## Which biaxial strain in the (110) plane gives the wanted minimum direct gap for SiGe (zinc blende)

The task is to find the biaxial strain in the (110) plane at which the minimum direct gap of SiGe (zinc blende) reaches 1.498 eV, within 0.040 eV. Calculations with HSE06 in VASP answer it. Before these calculations, the structures had been relaxed with PBE. The search is limited to -1.2, 0, +1.2 and +2.4 %. Runs cannot be made at any other setting.

The opening run uses 0 %. It yields 2.180 eV. The value is above the target. One run does not show which way to go. So a second run is made at +1.2 %, giving 1.851 eV. The last two runs define a straight line. It meets the target near +2.5 %. The run is made at +2.4 %, the nearest setting, and gives 1.503 eV. This lies within the tolerance. The search took three runs.